At which biaxial strain in the (001) plane does the volume per atom of NiCu (P4/mmm) reach 11.01 Å³, within 0.01 Å³? This is answered by calculations with PET-OMat-S in UPET. The setting can take only the values -2.4, -1.6, -0.8 and 0 %, and each run uses one of these.

Starting at 0 %, the calculation gives 11.19 Å³. The current value is too high, and stretching a crystal usually gives it more volume. Accordingly, -1.6 % is chosen next. It gives 11.07 Å³.

From a linear estimate based on the last two runs, the target should be reached at roughly -2.40 %. The nearest available setting is -2.4 %, so the next run is made there. It gives 11.01 Å³. The target is reached within the tolerance after three runs, and the search ends here.